SiGe (wurtzite): finding the right biaxial strain in the (11-20) plane for a target mean nearest-neighbour distance

Goal for SiGe (wurtzite): find the biaxial strain in the (11-20) plane at which its mean nearest-neighbour distance reaches 2.418 Å, within 0.003 Å. We calculate this with PBEsol in GPAW 26.7.0. The available settings are limited to -2.4, -1.2, 0, +1.2 and +2.4 %, and the answer must be sought among these.

At -2.4 % the first run comes out at 2.366 Å. 0 % is the next setting to try, since the current value is too low and stretching a crystal usually moves its atoms apart. It comes out at 2.401 Å. A straight line through the last two runs hits the target at about +1.2 %. The nearest available setting is +1.2 %, which gives 2.410 Å. The linear estimate says about +2.3 %. We ran the nearest available setting, +2.4 %, and got 2.419 Å. That is within the tolerance, so the search stops here after four runs.